**Locating a crystal with a given electron affinity among films with (010) faces**

In this exercise, the electron affinity of 11 films with (010) faces is calculated one candidate at a time, using PBE0@PBE in GPAW 26.7.0, until one comes within 0.1 eV of 1.0 eV. The crystal structures had been relaxed with PBE before these calculations were carried out. The table below lists the band gap of every candidate, taken from earlier calculations.

```
candidate,crystal structure,film,band gap (eV)
Sr2HfO4(010),Pbam,15.5 Å,4.995
Pb5SeS4(010),C2/m,4.3 Å,3.109
Si2P2O(010),Cmc2_1,12.7 Å,2.465
AlGa2InP4(010),Cm,9.9 Å,2.411
SnSiO4(010),Cmmm,13.0 Å,3.799
Mg2CdO3(010),Immm,4.5 Å,3.849
Cd4SeS3(010),Cm,6.4 Å,3.482
Si2GeN4(010),P2_1/m,6.0 Å,3.559
Ge2SnN4(010),P2_1/m,4.8 Å,1.380
Zn2CdO3(010),Imm2,20.4 Å,2.287
AlGaInAs3(010),Imm2,10.4 Å,2.087
```

Among films with (010) faces, a larger band gap has mostly gone with a smaller electron affinity in earlier results. This helps us decide which candidate to try. Our first candidate, Si2GeN4(010), gives 3.8 eV. The result is above the target, so we move to a crystal with a larger band gap. We choose Sr2HfO4(010) (4.995 eV), which gives 0.9 eV. This is the crystal we were looking for, so the search stops here.